For InP (zinc blende), the band gap should come to 0.715 eV, within 0.020 eV. Calculations with WC in GPAW 26.7.0 determine the pressure needed. Calculations are available only at the following settings: 0, 2, 4 and 6 GPa.

A first calculation at 4 GPa yields 0.831 eV. Since the result is too high and one run cannot tell the direction, a second run follows at 6 GPa. It gives 0.948 eV. From the last two runs, a linear estimate gives about 2.0 GPa. The closest available setting, 2 GPa, yields 0.702 eV. The result is close enough to the target of 0.715 eV, and the search stops here.